# Search over strain along [001] under uniaxial stress for a target mean nearest-neighbour distance in Si4GeSnN8 (Pm)

At which strain along [001] under uniaxial stress does the mean nearest-neighbour distance of Si4GeSnN8 (Pm) come to 1.7735 Å, within 0.0007 Å? Calculations with GFN1-xTB in tblite give the answer. Keep in mind that runs exist for -3, -1.5, 0, +1.5 and +3 % only.

A first calculation at 0 % yields 1.7700 Å.

Given that the value is too low and that stretching a crystal usually moves its atoms apart, the appropriate next setting is +1.5 %. It yields 1.7736 Å.

Since this is within the tolerance, the search is complete.